Calculations with PBEsol in VASP were made one candidate at a time to find which of 10 crystals of space group I-42m had a minimum optical phonon frequency of 36.69 cm⁻¹, with a tolerance of 1.00 cm⁻¹. For each candidate, the bulk modulus was available from previous calculations, as the table shows.

| candidate | bulk modulus (GPa) |
|---|---|
| BeAg2GeS4 | 74 |
| AlGaAg2S4 | 74 |
| Rb2KNbO8 | 32 |
| GaInCu2S4 | 82 |
| B4Sb2AsP | 126 |
| Cu2HgSiSe4 | 69 |
| Mg2AlAgTe4 | 42 |
| Al4Sb3As | 58 |
| AlCd2AgS4 | 67 |
| Cs3TaO8 | 30 |

Among crystals of space group I-42m, a higher bulk modulus had mostly gone with a higher minimum optical phonon frequency in earlier results. The choice of candidates followed this trend.

The search began with AlGaAg2S4, which gave 55.10 cm⁻¹. Since the result was too high, the search moved to AlCd2AgS4, a crystal with a lower bulk modulus of 67 GPa. Its value was 41.55 cm⁻¹. This was too high, so a crystal with a lower bulk modulus was taken next: Mg2AlAgTe4, whose bulk modulus was 42 GPa. It gave 36.60 cm⁻¹. The crystal examined last was accordingly the one being looked for.